Searching crystals of the Cu3Au type for a wanted maximum zone-centre phonon frequency without LO shift

Here we have 12 crystals of the Cu3Au type, and we want the one whose maximum zone-centre phonon frequency without LO shift is 255.36 cm⁻¹, give or take 5.00 cm⁻¹. The maximum zone-centre phonon frequency without LO shift of each candidate gets calculated with PET-MAD-S 1.6 in UPET, one after the other. From earlier calculations we already know the volume per atom of each candidate:

| candidate | volume per atom (Å³) |
|---|---|
| Mg3In | 22.2 |
| NbIr3 | 14.8 |
| Pd3Pt | 15.0 |
| Ti3Sn | 18.0 |
| LiAl3 | 16.0 |
| BaIn3 | 31.1 |
| CaSn3 | 26.5 |
| SrIn3 | 27.9 |
| NaIn3 | 25.1 |
| CaIn3 | 25.6 |
| LaIn3 | 26.6 |
| NaSn3 | 26.1 |

Earlier results for crystals of the Cu3Au type show that those with a larger volume per atom mostly have a lower maximum zone-centre phonon frequency without LO shift, so we use that to choose. Starting with SrIn3, we get a maximum zone-centre phonon frequency without LO shift of 142.83 cm⁻¹. This undershoots. The search turns to Ti3Sn, whose volume per atom is smaller at 18.0 Å³. The result is 253.93 cm⁻¹. The crystal Ti3Sn meets the target with 253.93 cm⁻¹, after two runs.